Using CHGNet 0.3.0 in the chgnet package, we look for the biaxial strain in the (001) plane at which BaSrCa2Ti4O12 (I4/mmm) reaches a mean nearest-neighbour distance of 2.115 Å, allowing 0.001 Å either way. Only a fixed set of settings is available for runs, namely 0, +1, +2 and +3 %.

The first run, at 0 %, gives 2.111 Å. We know that stretching a crystal usually moves its atoms apart. With the current value too low, that points toward +2 %, which comes out at 2.121 Å. Drawing a straight line through the last two results puts the target near +0.8 %. We run the closest setting, +1 %, and get 2.115 Å. That lands within the tolerance, so we are done after three runs.